A survey of films with (11-20) faces in pursuit of a target electron affinity

Calculations with PBE+D3(BJ) in VASP 6.6.1 are used to identify which of 15 films with (11-20) faces reaches an electron affinity of 4.45 eV, within 0.07 eV. The candidates are treated one at a time. The geometries were not optimised in these calculations but taken from an earlier relaxation with PBE. The table below lists the candidates together with their band gap, as obtained in earlier calculations.

| candidate | crystal structure | film | band gap (eV) |
|---|---|---|---|
| Ge2SnPb(11-20) | R3m | 4.5 Å | 0.268 |
| Si3C(11-20) | P3m1 | 3.4 Å | 0.156 |
| GaAlAs2(11-20) | R3m | 8.1 Å | 1.117 |
| Sr2ClF3(11-20) | R3m | 6.3 Å | 4.732 |
| AlGaPN(11-20) | R3m | 8.7 Å | 0.269 |
| CaHCl(11-20) | P6_3/mmc | 3.8 Å | 3.080 |
| MgZn2O3(11-20) | P3m1 | 6.5 Å | 1.811 |
| Ga2SbAs(11-20) | R3m | 8.5 Å | 0.756 |
| Ga2InBiAs2(11-20) | P3m1 | 8.6 Å | 0.532 |
| GaInSb2(11-20) | R3m | 11.4 Å | 0.456 |
| Al5As2P3(11-20) | R3m | 7.9 Å | 1.281 |
| Al8SiGeC4(11-20) | – | 7 Å, Ge at the surface | 0.272 |
| MgCdS2(11-20) | P3m1 | 8.2 Å | 2.486 |
| AlGa2As3(11-20) | P3m1 | 8.1 Å | 1.106 |
| ZnHgTeSe(11-20) | R3m | 8.8 Å | 1.046 |

The choice of candidates is guided by a trend seen in earlier results for films with (11-20) faces, in which a larger band gap is mostly accompanied by a smaller electron affinity.

For ZnHgTeSe(11-20), the first crystal examined, the result is 4.25 eV. The result falls short of the target, and the search turns to a smaller band gap. The choice is Ga2SbAs(11-20), at 0.756 eV, which yields 3.97 eV. With Ga2SbAs(11-20), the value moved in the wrong direction, a reminder that the band gap is only a rough guide. The search proceeds. With the value below the target, Si3C(11-20) is chosen for its smaller band gap of 0.156 eV. Its result is 4.44 eV. This is the crystal the search was meant to find, and it took three runs to reach it.